We need the biaxial strain in the (0001) plane that brings the volume per atom of Ge3N4 (P6_3/m) to 12.26 Å³, within 0.03 Å³. Runs are made with CHGNet 0.3.0+D3(BJ) in the chgnet package. Runs are possible at -4.5, -3, -1.5 and 0 % only.

At 0 %, the first calculation gives 12.49 Å³. Current result: too high. From physics, stretching a crystal usually gives it more volume. So the search moves to -3 %. Result: 12.08 Å³. A straight line through the last two runs reaches the target at about -1.7 %. The nearest available setting is -1.5 %. It gives 12.27 Å³. This falls within the tolerance, and the search is done.

All runs are listed below in the order they were made.

| strain (%) | volume per atom (Å³) |
|---|---|
| 0 | 12.49 |
| -3 | 12.08 |
| -1.5 | 12.27 |